Question: which of 13 crystals that contain copper has a formation energy of 0.336 eV/atom, within 0.060 eV/atom? The formation energy is calculated with PBE in VASP, one candidate at a time.

The table lists the mean atomic mass of all candidates, known beforehand.

\begin{tabular}{lrr}
\hline
candidate & structure & mean atomic mass (u) \\
\hline
CoCuSn2 & P-6m2 & 90.0 \\
CoCuHg2 & P4/mmm & 130.9 \\
CoCuSe2 & P3m1 & 70.1 \\
Cu2PbO2 & I4\_1/amd & 73.3 \\
Sc2CuGeN4 & P-6m2 & 35.3 \\
Cu3Pt2 & P6\_3/mmc & 116.2 \\
Nb4Co7Cu & P2/m & 70.6 \\
TiV4CuBi2 & I4/mcm & 91.6 \\
In2CuSn & P-3m1 & 103.0 \\
Cu2AgSb & P3m1 & 89.2 \\
CuBiS2 & R3m & 84.2 \\
GaInCu2O4 & Pmma & 47.0 \\
GaCuO2 & P6\_3/mmc & 41.3 \\
\hline
\end{tabular}

Trend for crystals that contain copper: higher mean atomic mass, mostly higher formation energy. Used to guide the search.

1. The search starts with Cu2PbO2. The result is -0.634 eV/atom.
2. Below the target. A higher mean atomic mass is needed, so Cu3Pt2 comes next, with 116.2 u. Its result is 0.301 eV/atom.

This crystal meets the target. Done.